Which biaxial strain in the (100) plane gives Si3GeO8 (C2/m) a band gap of 3.91 eV, within 0.02 eV? To find out, we ran PBEsol calculations in VASP at several settings. The available settings for this search are -1, -0.5, 0, +0.5 and +1 %, so the answer has to be taken from these alone.

At 0 %, the starting point, the result is 3.85 eV. Because the value lies below the target and the direction is not yet known, we add a run at -1 %. It yields 4.05 eV. A straight line through the last two runs reaches the target at about -0.30 %. The nearest available setting is -0.5 %, which gives 3.95 eV. No available setting meets the tolerance. The neighbouring settings -0.5 % and 0 % give results on either side of the target of 3.91 eV, but neither is close enough. The closer of the two is -0.5 %, at 3.95 eV. A straight line between the two results reaches the target at about -0.30 %.

The table below lists all runs described above, in the order in which they were made.

\begin{tabular}{lr}
\hline
strain (\%) & band gap (eV) \\
\hline
0 & 3.85 \\
-1 & 4.05 \\
-0.5 & 3.95 \\
\hline
\end{tabular}